Setting strain along [110] under uniaxial stress so that Ca3SbN (Pm-3m) has the wanted density

PET-OMat-S calculations in UPET are used to find the strain along [110] under uniaxial stress at which Ca3SbN (Pm-3m) has a density of 3.705 g/cm³, to within 0.005 g/cm³. The available settings are -2, -1, 0, +1 and +2 %, and no runs can be made at other values.

Starting at +2 %, the result is 3.625 g/cm³. The last result is too low, and stretching a crystal usually lowers its density. The next run therefore uses +1 % and gives 3.651 g/cm³. A straight line through the last two runs reaches the target at about -1.1 %. Nearest available setting: -1 %, giving 3.702 g/cm³. This meets the target within the tolerance, and no further runs are needed.